A search among crystals that contain titanium for a prescribed shear modulus

Which of 14 crystals that contain titanium has a shear modulus of 20.56 GPa, within 5.00 GPa? To answer this, the shear modulus is calculated candidate by candidate at the PET-OMat-S level using UPET. Earlier calculations provide the formation energy for every candidate, as summarised in the following table.

\begin{tabular}{lr}
\hline
candidate & formation energy (eV/atom) \\
\hline
HfTiCN (Pm) & -1.373 \\
Ti3Si3N8 (P-6) & -1.169 \\
ZrTi2TaSi8 (C222) & -0.509 \\
Ti3NbAl6Ni2 (P2/m) & -0.448 \\
YTiSn (P4/nmm) & -0.548 \\
SrTiCuH6 (F-43m) & -0.064 \\
HfTiCoSi2 (I-4m2) & -0.594 \\
Zr3TiRe8 (P3m1) & -0.340 \\
TiCo6Si5Ge (P-6m2) & -0.512 \\
ZrHf2Ti2N5 (Imm2) & -1.776 \\
SrTiNi2Bi2 (R3m) & -0.337 \\
Ti2CuAg (P4mm) & -0.087 \\
ZrTiSiGe (Pm) & -0.751 \\
HfTi4N5 (I4/m) & -1.778 \\
\hline
\end{tabular}

In the case of crystals that contain titanium, earlier work shows that a higher formation energy is largely associated with a lower shear modulus, and the search is steered accordingly.

The initial calculation, for Ti3Si3N8, returns a shear modulus of 58.35 GPa.

With the value too high, a higher formation energy is sought, and ZrTiSiGe (-0.751 eV/atom) is selected. It returns 77.07 GPa.

For ZrTiSiGe, the value departed from the target rather than approaching it, which shows that the formation energy is not the sole factor. Further candidates are considered. Since the result lies above the target, the next candidate should have a higher formation energy. The choice is SrTiCuH6 (-0.064 eV/atom), giving 22.07 GPa.

This crystal therefore meets the criterion of 20.56 GPa, and the search concludes after three runs.